This section describes a search among 12 crystals of three elements for a band gap of 2.415 eV, with a tolerance of 0.200 eV. Calculations are performed with GLLB-SC in GPAW, one candidate at a time. These calculations were performed on structures that had already been relaxed at the PBEsol level.

For all candidates, the mean atomic mass is available in advance, as listed below.

```
candidate              mean atomic mass (u)
KNaSe (Pnma)                           47.0
HfPdSn (half-Heusler)                 134.5
Al4GaAs5 (Imm2)                        55.2
Al2GaP3 (I-4m2)                        36.1
HfTiO4 (P2_1/m)                        48.4
GaIn2P3 (P3m1)                         65.4
Zn3Te2Se (I-4m2)                       88.4
BaSrF4 (P4/mmm)                        50.2
GeSnO4 (Pnc2)                          42.6
MgCdTe2 (P3m1)                         98.0
Mg5Cd3S8 (P222)                        44.7
MgSiN2 (Pna2_1)                        20.1
```

In earlier results for crystals of three elements, the band gap is mostly smaller when the mean atomic mass is higher. The selection of candidates is based on this.

The calculation of Zn3Te2Se is carried out first and gives 1.893 eV. The last result falls short of the target. A candidate with a lower mean atomic mass is therefore calculated: GaIn2P3 (65.4 u), which yields 1.318 eV. The result for GaIn2P3 moved away from the target, contrary to the rule of thumb, which shows that the mean atomic mass is not the only factor. The search is continued. A lower mean atomic mass is sought in the next candidate because the last result lies below the target. This leads to Al4GaAs5, with 55.2 u, which gives 2.488 eV. The search ends here, since this crystal reaches the target of 2.415 eV within the tolerance after three runs.